# ZrTiGe2O8 (P2): solving for the biaxial strain in the (001) plane at a wanted density

The aim is the biaxial strain in the (001) plane at which ZrTiGe2O8 (P2) has a density of 4.79 g/cm³ (tolerance 0.01 g/cm³). Runs were done with PBE in VASP. The setting can only take the values -1.5, -0.75, 0, +0.75 and +1.5 %.

A first run at 0 % yields 4.75 g/cm³.

The last value is too low, and stretching a crystal usually lowers its density. The next setting is therefore −0.75 %, with a result of 4.77 g/cm³.

The last two runs, joined by a straight line, reach the target at roughly −1.50 %. At −1.5 %, the nearest possible setting, the result is 4.79 g/cm³.

That is within the tolerance of the target, so the search stops here after three runs.

For reference, here are the runs in the sequence they were done.

| strain (%) | density (g/cm³) |
|---|---|
| 0 | 4.75 |
| −0.75 | 4.77 |
| −1.5 | 4.79 |